# Adjusting biaxial strain in the (001) plane to reach a target density of states near the Fermi level in VNiPt (Pmmm)

The aim is to find the biaxial strain in the (001) plane at which the density of states near the Fermi level of VNiPt (Pmmm) reaches 0.74 states/eV per atom, within 0.01 states/eV per atom, using PBEsol calculations in the unnamed plane-wave code. We can run the calculations at -3, -1.5, 0, +1.5 and +3 %, and at no other settings.

Starting at 0 %, the calculation gives 0.80 states/eV per atom.

The result lies above the target. To find out which way to move, a second run is made at -1.5 %, giving 0.76 states/eV per atom.

The last change moved toward the target without reaching it, and -3 %, further on, gives 0.73 states/eV per atom.

The search is complete after three runs, since the value meets the tolerance.